### Sr3CdSiGe4 (Cm): reaching a set volume per atom by adjusting share of Sr replaced by Ba

This part concerns Sr3CdSiGe4 (Cm). Using PBEsol calculations in VASP, I search for the share of Sr replaced by Ba at which its volume per atom is 26.19 Å³, give or take 0.20 Å³. I have set up calculations at 0, 33.3, 66.7 and 100 % only. Settings between these values are not possible.

I started at 66.7 %, which gives 25.89 Å³. The value is below the target, and with a single point I cannot tell which way to move. I tried 100 % next and got 26.72 Å³. The search stops here without success. Between the neighbouring settings 66.7 % and 100 %, the result passes the target of 26.19 Å³, but neither of them comes within the tolerance. Of the two, 66.7 % is closer, giving 25.89 Å³. Linear interpolation between their results puts the target at about 79 %.